Setting the Young's modulus of KTaO3 (cubic perovskite) by adjusting the pressure

Which pressure brings the Young's modulus of KTaO3 (cubic perovskite) to 342.8 GPa, within 1.0 GPa? PBEsol calculations in Quantum ESPRESSO 7.5 give the answer. Runs are possible only at 0, 2, 4 and 6 GPa.

At 4 GPa, the first run gives 336.1 GPa. That is too low, and one run does not show which way to go, so a second run follows at 0 GPa: 320.6 GPa.

Drawing a straight line through the last two results puts the target near 5.7 GPa. The closest available setting is 6 GPa, which gives 343.4 GPa. The target, 342.8 GPa, is reached within tolerance, so the search ends here after three runs.

For reference, here are all runs described above, in the order they were made:

| pressure (GPa) | Young's modulus (GPa) |
|---|---|
| 4 | 336.1 |
| 0 | 320.6 |
| 6 | 343.4 |